### The density of states near the Fermi level of HfVN2 (P-6m2) as a function of thickness of a film with (11-20) faces

Calculations with PBEsol in VASP serve to find the thickness of a film with (11-20) faces that brings the density of states near the Fermi level of HfVN2 (P-6m2) to 0.552 states/eV per atom, to within 0.010 states/eV per atom. Calculations are available only at 4.4, 5.9, 7.3 and 8.8 Å, so the answer must be chosen from these settings.

The search begins at 7.3 Å with a value of 0.663 states/eV per atom. The result lies above the target, but one run cannot tell which way the setting should move. A run at 4.4 Å gives 0.802 states/eV per atom.

After the step in the wrong direction, the search reverses and continues at 8.8 Å with a result of 0.547 states/eV per atom. The result is within the tolerance, which ends the search after three runs.

The table that follows gives each run in turn, from first to last.

```
thickness (Å)  DOS within 0.2 eV of the Fermi level (states/eV per atom)
7.3                                                                0.663
4.4                                                                0.802
8.8                                                                0.547
```